# Ge3Sn5O8 (Imm2): finding the biaxial strain in the (001) plane that gives the wanted band gap

The question here is which biaxial strain in the (001) plane gives Ge3Sn5O8 (Imm2) a band gap of 0.746 eV, within 0.020 eV. I calculated it with r2SCAN+rVV10 in VASP 6.6.1. The only settings available for runs are 0, +0.75, +1.5 and +2.25 %.

At 0 % the result is 0.381 eV. The next run uses +1.5 % and gives 0.627 eV. I chose it because the first run, made at the extreme setting, gave a result that was too low, so only settings on one side were left. From a linear estimate over the last two runs, the target should be near +2.23 %. The nearest setting I can use is +2.25 %: 0.743 eV. This lies within the tolerance, which ends the search after three runs.